We looked among 12 films that contain oxygen for one whose electron affinity came to 3.97 eV, within 0.10 eV, calculating one candidate after another with PBE in VASP. Previous calculations supplied the starting point, namely the band gap of each candidate, listed here.

```
candidate      crystal structure                   film  band gap (eV)
Ga2O3(110)                  C2/m                  9.0 Å           1.81
Cd2SiO4(010)                Pbam                  9.7 Å           0.57
LuAlO3(11-20)                R3c                 10.5 Å           3.71
AlInO3(001)                 C2/m                 17.6 Å           0.96
Cu2O(111)                  Pn-3m                  9.9 Å           0.50
ScNbO4(001)               I4_1/a                  5.3 Å           3.72
LaYO3(11-20)                P3m1                  3.8 Å           2.89
YTaO4(001)                  P2_1                  5.4 Å           2.36
KSClO3(001)                    –  7 Å, S at the surface           2.15
Zn3SO2(110)               Cmc2_1                 10.4 Å           1.68
HfO2(100)               P4_2/nmc                 16.2 Å           3.74
MgTi2O5(001)                Cmcm                 10.1 Å           2.18
```

Previous calculations on films that contain oxygen had shown a tendency for the electron affinity to be smaller when the band gap was larger. That tendency guided which candidate came next. The search began with Cd2SiO4(010), which gave 4.65 eV. Since the value was above the target, AlInO3(001) was tried next, with a larger band gap of 0.96 eV. The result was 5.33 eV. Contrary to the rule of thumb, AlInO3(001) took the value further from the target. The band gap alone did not decide the outcome, and the search continued. With the result too high, the next pick was MgTi2O5(001), whose band gap was larger at 2.18 eV. It gave 3.93 eV. This crystal met the target, and the search ended there.